### Setting the volume per atom of SiGeO4 (Cmmm) through the choice of pressure

Which pressure gives SiGeO4 (Cmmm) a volume per atom of 8.851 Å³, within 0.010 Å³? Runs with PBE in CP2K 2026.2 settle it. Calculations are limited to the settings 0, 2, 4, 6 and 8 GPa.

We start at 6 GPa and obtain 8.704 Å³. So far the result is too low, and pressure lowers the volume per atom. The search therefore moves to 2 GPa and obtains 8.849 Å³. The result is close enough to 8.851 Å³, and the search ends here.